### Searching among crystals that contain zinc for a prescribed band gap

The band gap is to be calculated, candidate by candidate, for 14 crystals that contain zinc until one matches 4.283 eV within 0.100 eV. All runs use EV93 in VASP 6.6.1. The crystal structures were relaxed beforehand with r2SCAN.

Known values of mean atomic mass for the candidates are as follows.

```
candidate	mean atomic mass (u)
ZnPbSe2 (P4/mmm)	107.63
Zn3PbSe4 (Pm-3m)	89.90
ZnSe (wurtzite)	72.18
Zn2CdO3 (P3m1)	48.53
ZnPb3Se4 (Pm-3m)	125.36
ZnO2 (Pa-3)	32.46
Cu2ZnSnS4 (I-42m)	54.93
Zn2SeS (Cm)	60.45
ZnSe (rock salt)	72.18
ZnS (wurtzite)	48.72
La2ZnSiO6 (R-3)	46.73
Cu2ZnSnS4 (I-4)	54.93
Zn2CdHgTe4 (R3m)	119.27
Cu2ZnSnS4 (Aem2)	54.93
```

For crystals that contain zinc, a smaller band gap has mostly been found together with a higher mean atomic mass, and the selection relies on this. First, Zn2CdHgTe4 is calculated, yielding 0.703 eV. The value is too low. Next comes La2ZnSiO6, with a lower mean atomic mass of 46.73 u, giving 4.263 eV. The search concludes with this crystal, which matches the target.